Finding the strain along [110] under uniaxial stress that gives BaTiO3 (cubic perovskite) a target volume per atom

For BaTiO3 (cubic perovskite), find the strain along [110] under uniaxial stress that gives a volume per atom of 12.760 Å³, to within 0.007 Å³. You compute each setting with r2SCAN in the unnamed code. For this task, you pick your runs from -0.5, 0, +0.5 and +1 % and from nothing else.

Run one uses 0 % and returns 12.743 Å³. The current value is too low. From physics we know that stretching a crystal usually gives it more volume, so +1 % is the sensible next choice. It yields 12.815 Å³. With the target bracketed by 0 % and +1 %, you choose +0.5 % between them and obtain 12.779 Å³. No setting reaches the target of 12.760 Å³. The neighbouring settings 0 % and +0.5 % give results on either side of it, but neither lies within the tolerance. The closer one is 0 %, with 12.743 Å³. A straight line between the two results crosses the target at about +0.24 %.